# Sb2S3 (Pnma): determination of the biaxial strain in the (001) plane that yields a target mean nearest-neighbour distance

This section describes a search for the biaxial strain in the (001) plane that brings the mean nearest-neighbour distance of Sb2S3 (Pnma) to 2.5072 Å, with a tolerance of 0.0005 Å. All runs use r2SCAN+D3(BJ) in the unnamed code. Only the settings 0, +1.5, +3 and +4.5 % are available for runs.

At 0 %, a value of 2.5024 Å is obtained in the first run.
Because stretching a crystal usually moves its atoms apart and the current value is too low, +1.5 % is chosen for the next run. It yields 2.5069 Å.
This is within the tolerance around the target of 2.5072 Å, and the search is ended after two runs.